The task is to find the biaxial strain in the (100) plane at which GaIn3S4 (Cm) has a minimum direct gap of 0.9 eV, give or take 0.1 eV. We use rev-vdW-DF2 in VASP 6.6.1 and try one setting after another. Only -2, -1, 0, +1 and +2 % are available as settings for the runs, and any answer must be chosen from among them.

A first run at 0 % gives us 0.7 eV. That lies below the target, and one run alone cannot tell us the direction. A second run at -2 % gives 1.1 eV. Using a straight line through the last two points, we estimate that the target lies at about -1.0 %. The run at -1 %, the nearest available setting, yields 0.9 eV. The result lies within the tolerance, which means the search is finished. Reaching 0.9 eV took three runs.